Goal: find a crystal among 9 crystals that contain magnesium with an effective hole mass of 0.340 mₑ ± 0.030 mₑ. Each candidate gets its own SG4 run in VASP 6.6.1.

Earlier calculations give the band gap of every candidate, listed below.

| candidate | structure | band gap (eV) |
|---|---|---|
| MgZnCd2Te4 | Amm2 | 1.016 |
| MgGeAs2 | I-42d | 0.711 |
| MgZnCd2O4 | Amm2 | 0.359 |
| MgZnCd2Se4 | Amm2 | 1.014 |
| MgBe7C4 | P-43m | 0.772 |
| Ba2MgO3 | P-3m1 | 2.005 |
| Mg3BeC2 | Pn-3m | 0.551 |
| MgGeN2 | I-42d | 2.581 |
| Mg2AlGa3O8 | R-3m | 3.485 |

For crystals that contain magnesium, previous results show the effective hole mass is mostly larger where the band gap is larger. We use this to pick the next candidate.

First candidate: Ba2MgO3. Its effective hole mass comes out at 1.017 mₑ.

Too high. Going to a smaller band gap, I picked MgZnCd2O4 (0.359 eV), which gives 0.270 mₑ.

A linear estimate from the two most recent results suggests a band gap of approximately 0.513 eV. The nearest remaining candidate is Mg3BeC2, with 0.551 eV, which yields 0.355 mₑ.

So this crystal is the one, and no further candidates need checking.